# The pressure that gives YZr3HfAlN2 (P3m1) a chosen density of states at the Fermi level

At which pressure does the density of states at the Fermi level of YZr3HfAlN2 (P3m1) reach 0.52 states/eV per atom? A deviation of 0.01 states/eV per atom is allowed. The runs use PBEsol in Quantum ESPRESSO 7.5. The settings at which a calculation may be performed are restricted to 0, 5, 10 and 15 GPa.

At 0 GPa, the first run yields 0.64 states/eV per atom. The first run used a setting at one end of the range. Its result was too high. Only settings on one side remain. The next run uses 10 GPa. It gives 0.55 states/eV per atom.

The last two runs give a straight line. That line hits the target at roughly 13.3 GPa. So the next run is at 15 GPa. It yields 0.52 states/eV per atom. This result is within the tolerance. In total the search used three runs.

The table shows each run in turn. The first row is the first run made.

| pressure (GPa) | DOS at the Fermi level (states/eV per atom) |
|---|---|
| 0 | 0.64 |
| 10 | 0.55 |
| 15 | 0.52 |